We look for the biaxial strain in the (110) plane that brings the density of InAlSb2 (P-4m2) to 4.94 g/cm³ (tolerance 0.01 g/cm³), calculating with PBEsol in VASP. Runs are only possible at the settings -1, 0, +1 and +2 %.

The search begins at 0 %, with a result of 5.03 g/cm³. The current result is too high, and stretching a crystal usually lowers its density. The search therefore moves to +1 % and obtains 4.98 g/cm³. The last two runs, joined by a straight line, point to about +1.8 %. The closest setting we can use is +2 %, giving 4.94 g/cm³. That is close enough to the target of 4.94 g/cm³, and no further runs are needed.

The following table gives every run from this page in the order it was made.

```
strain (%)  density (g/cm³)
0                      5.03
1                      4.98
2                      4.94
```